This search finds the biaxial strain in the (001) plane that brings the minimum direct gap of Mo4Te2Se3S3 (Pm) to 1.02 eV, with a tolerance of 0.01 eV. All runs were done with PBE+D3(BJ) in VASP. For this question, the choice is limited to -3, -2, -1 and 0 %, since those are the only settings at which runs are possible.

Run 1 is at −2 % and yields 0.93 eV. Too low. One run is not enough to know which way to go, so the next run is at −3 %. It gives 0.88 eV. The last two runs suggest, by a straight line, a setting of about −0.2 %. At 0 %, the closest available, the result is 1.02 eV. This is acceptably close to the target of 1.02 eV, so the search is complete.

The table below lists all runs described above, in the order in which they were made.

| strain (%) | minimum direct gap (eV) |
|---|---|
| −2 | 0.93 |
| −3 | 0.88 |
| 0 | 1.02 |